Goal: a mean nearest-neighbour distance of 2.72 Å for Y4P2Se3 (P-43m), within 0.01 Å, by adjusting the share of Se replaced by S. All runs use PET-MAD-S 1.6 in UPET 0.3.1. The workflow only runs at a fixed set of settings, so I can choose among 0, 33.3, 66.7 and 100 % and no other values.

I start at 0 %, which gives 2.75 Å. Because the first run, at the end of the range, gave a value that was too high, I could only move in one direction. I chose 33.3 % and obtained 2.72 Å. The value is within the tolerance, which completes the search in two runs.